# Protocol: setting the minimum direct gap of CdTe (P6_422) through the strain along [0001] under uniaxial stress

The question here is which strain along [0001] under uniaxial stress gives CdTe (P6_422) a minimum direct gap of 0.423 eV, to within 0.020 eV. Calculations with SCAN, run in VASP, are used to answer it. Before these calculations, the crystal structures had been relaxed with PBEsol. The possible settings for a run are limited to -2, -1, 0, +1 and +2 %, so the answer has to be found among these values.

The first run, at 0 %, gives 0.502 eV. Since the result is too high and the direction of change is not yet known, a second setting, −1 %, is tested. It gives 0.415 eV. The result lies close enough to the target of 0.423 eV, and the search stops after two runs.